We searched for the biaxial strain in the (001) plane that brings the in-plane stress of Li4AgF5 (C2/m) to -1.717 GPa within 0.200 GPa, using PET-MAD-S 1.6+D3(BJ) in UPET 0.3.1. The possible settings are -1.5, -0.75, +0.75 and +1.5 %, and no others.

Starting at +1.5 %, we obtain 1.540 GPa. Because more stretching needs more tensile stress, a result that is too high points to -0.75 %. That run gives -0.811 GPa. From a straight line through the last two runs, the estimate is -1.62 %. The run at -1.5 %, nearest to it, gives -1.635 GPa. This lies close enough to the target of -1.717 GPa, and the search is complete after three runs.